Using r2SCAN in VASP 6.6.1, we search for the strain along [110] under uniaxial stress at which the volume per atom of MgZnSi2As4 (I-4) lies within 0.02 Å³ of 22.31 Å³. In this exercise the calculations can be carried out only at the settings -3.6, -2.4, -1.2 and 0 %, so the answer must be chosen from among these values.

Our first run is made at 0 %, and it gives 22.44 Å³. So far the value is too high. Since stretching a crystal usually gives it more volume, the next setting should lie on the side that corrects this, and we therefore try -2.4 %, which gives 22.20 Å³.

A straight line through the last two runs reaches the target at about -1.3 %. The nearest available setting is -1.2 %, and it gives 22.32 Å³. This is within the tolerance of the target, so the search ends here.